**A survey of crystals that contain selenium for a chosen effective hole mass**

To find which of 11 crystals that contain selenium reaches an effective hole mass of 0.985 mₑ within 0.030 mₑ, the candidates are calculated one after another with VASP at the r2SCAN+D4 level. Structural relaxation preceded the calculations and was performed with r2SCAN+D3(BJ).

Previous calculations have established the minimum direct gap for each candidate, and the table that follows gathers these results.

```
candidate,minimum direct gap (eV)
Ga4Se3S (Cm),1.59
Al4Se3S (P3m1),2.71
Bi2SeO5 (Aem2),3.29
Al6Se5S (Cm),1.68
Ga3In3Te2Se4 (Cm),0.90
La2SeCl2F2 (R-3m),3.07
Sb2TeSeS (R3m),0.79
In6Se5S (Cm),0.89
BiSb3Te5Se (Cm),0.32
GaIn3Se3S (Cm),0.95
GaInSeS (Cm),1.96
```

The choice of candidates was guided by earlier results for crystals that contain selenium, in which a larger minimum direct gap is mostly accompanied by a larger effective hole mass. The search starts with GaIn3Se3S, for which the calculation gives 0.296 mₑ. Since the target is undershot, the next candidate is Al4Se3S, whose minimum direct gap is larger at 2.71 eV, and it returns 0.549 mₑ. Too low a result leads next to Bi2SeO5, whose minimum direct gap of 3.29 eV is larger, and the calculation gives 1.859 mₑ. A straight line through the last two points indicates a minimum direct gap of about 2.90 eV, and La2SeCl2F2, whose minimum direct gap of 3.07 eV is the nearest among the rest, returns 1.001 mₑ. The crystal thus satisfies the requirement, and the search concluded after four runs.